Goal: among 12 crystals of space group R-3c that contain oxygen, find one with an effective hole mass of 1.899 mₑ (tolerance 0.050 mₑ). Each candidate is calculated separately in VASP at the PBEsol level. The table below gives the band gap of the candidates as found in earlier calculations.

```
candidate	band gap (eV)
LaLuO3	3.8
AlBiO3	2.5
ZnCO3	3.6
ScCoO3	0.3
LaGaO3	3.7
LuGaO3	3.8
TiHgO3	1.4
Ba3LiRuO6	0.4
ScInO3	1.9
CdGeO3	1.1
AlGaO3	3.0
LaScO3	4.0
```

Earlier results for crystals of space group R-3c that contain oxygen show that those with a larger band gap mostly have a smaller effective hole mass. This guides the choice.

First candidate: LaGaO3, with an effective hole mass of 1.286 mₑ.

The result lies below the target. The next candidate therefore has a smaller band gap: AlBiO3, at 2.5 eV, which gives 1.033 mₑ.

Contrary to the guide, AlBiO3 gives a result further from the target. The search goes on with the band gap as a rough pointer only. To bring the value up, CdGeO3 is chosen (band gap 1.1 eV, smaller). Result: 1.909 mₑ.

Match found. The search ends with this crystal.